**Value of biaxial strain in the (0001) plane giving a required volume per atom for ZrHf2TiSe8 (P-3m1)**

Which biaxial strain in the (0001) plane gives ZrHf2TiSe8 (P-3m1) a volume per atom of 23.37 Å³, within 0.09 Å³? This is determined with rev-vdW-DF2 in Quantum ESPRESSO. The settings open to calculation are -2.4, -1.2, 0, +1.2 and +2.4 %, and no others.

Starting at −1.2 % gives 23.77 Å³.
The current value is too high. It is known that stretching a crystal usually gives it more volume. The next setting is therefore −2.4 %, giving 23.33 Å³.
With 23.33 Å³, the run at −2.4 % meets the target after two runs.